### Adjustment of share of Ru replaced by Au to reach a chosen lattice parameter b for PtRhRu2 (Pmm2)

The aim is to find the share of Ru replaced by Au that brings the lattice parameter b of PtRhRu2 (Pmm2) to 4.4265 Å within 0.0040 Å, using PBEsol calculations performed in VASP. The available runs are restricted to the settings 0, 6.25, 12.5 and 25 %.

The first run, at 0 %, gives 4.3365 Å. Because the initial run was made at the extreme setting and its value was too low, the search could continue in one direction only. At 12.5 % the value is 4.3781 Å.

A linear estimate from the last two runs places the target near 27.0 %. The closest setting available, 25 %, yields 4.4245 Å. The result agrees with the target of 4.4265 Å within the tolerance, so no further run is needed.

All calculations are collected in the following table, in order of execution.

```
share replaced (%)   b (Å)
0                   4.3365
12.5                4.3781
25                  4.4245
```